## Density of Si3Ge3N8 (R3) as a function of biaxial strain in the (0001) plane

Goal: find the biaxial strain in the (0001) plane at which the density of Si3Ge3N8 (R3) reaches 4.79 g/cm³, within 0.01 g/cm³. Calculations with PET-OMAD-S in UPET are used to answer this. Of all possible settings, only -3.6, -2.4, -1.2 and 0 % can be used in a run.

First run at 0 %: 4.71 g/cm³. Because stretching a crystal usually lowers its density, a value that is too low means stepping toward −2.4 %. Result: 4.87 g/cm³. Fitting a straight line to the last pair of runs points to about −1.2 %. At −1.2 %, the nearest setting on offer, the result is 4.79 g/cm³. That is within tolerance, so the search stops here.